# Which of the crystals of four elements has the effective hole mass we are after?

The task is to find, among 13 crystals of four elements, a crystal whose effective hole mass is 1.548 mₑ within 0.080 mₑ. We use PBEsol+U in VASP 6.6.1 and calculate one candidate after the other. The structures used here come from an earlier relaxation with PBE.

From earlier calculations we already know the minimum direct gap of every candidate. Here they are:

```
candidate,structure,minimum direct gap (eV)
ZrHfGe2O8,Pm,1.74
Ca2Zn3Te3Se2,R3m,0.62
Zn3Be2Te3Se2,R3m,0.89
Zn5CdSeS5,P3m1,1.29
BaTi2SnO6,P4mm,2.60
Zn3Cd4Te6Se,R3m,0.42
Mg2Zn3Te3Se2,R3m,0.73
TiSnPb2O6,R3m,2.56
MgZn2Cd3O6,Cm,0.42
LaGa2BiO6,R32,2.38
LaSc2BiO6,R32,1.83
Lu2AlGaO6,R3,4.13
BaSn2PbO6,Amm2,1.33
```

Earlier results for crystals of four elements show that those with a larger minimum direct gap mostly have a larger effective hole mass. We use this to guide the choice.

Our first run is for MgZn2Cd3O6, which gives 0.349 mₑ. The value is too low, so we choose ZrHfGe2O8, which has a larger minimum direct gap of 1.74 eV. The calculation gives 1.784 mₑ. From a linear estimate based on the last two runs, the target should lie at a minimum direct gap near 1.52 eV. The closest candidate left is BaSn2PbO6, with 1.33 eV. Its result is 1.530 mₑ. That is close enough to the target of 1.548 mₑ, so the search ends with this crystal after three runs.